**Band gap across crystals that contain nitrogen: searching for a target value**

To find which of 14 crystals that contain nitrogen has a band gap of 1.19 eV within 0.08 eV, I calculated the band gap for one candidate at a time with rVV10 in VASP. Before these calculations, the structures had been relaxed with a different method, PBE. The mean atomic mass is already known for every candidate, as listed below.

```
candidate     structure  mean atomic mass (u)
Sr2SiN2Cl2         C2/m                    43
Ti2N2O           Cmc2_1                    28
YScInN3            Imm2                    48
Sc2AlGaIn2N6         Cm                    42
Zr2NbMo3N6         P3m1                    54
Re2N           P6_3/mmc                   129
Tc2N           P6_3/mmc                    69
Nb3Ga3N8             Pm                    43
Al2GaInN4           I-4                    37
Hf3NbN4            C2/m                    86
Sc4AlInN6          C2/m                    34
Ta2N           P6_3/mmc                   125
Sc3GaN4          I4/mmm                    33
ZrN           rock salt                    53
```

A rule of thumb from earlier work on crystals that contain nitrogen: where the mean atomic mass is higher, the band gap is mostly smaller. This guides the choice here.

Starting with Sr2SiN2Cl2, the result is 2.48 eV. We are above the target, so I chose Tc2N, which has a higher mean atomic mass (69 u). The calculation gives 0.00 eV. A linear estimate from the last two results suggests a mean atomic mass of about 57 u. Among those left, Zr2NbMo3N6 is closest with 54 u. Its result is 0.00 eV. The result is below the target, so I moved to a crystal with a lower mean atomic mass, namely YScInN3 (48 u). That gives 1.20 eV. So this crystal is the one, found after four runs.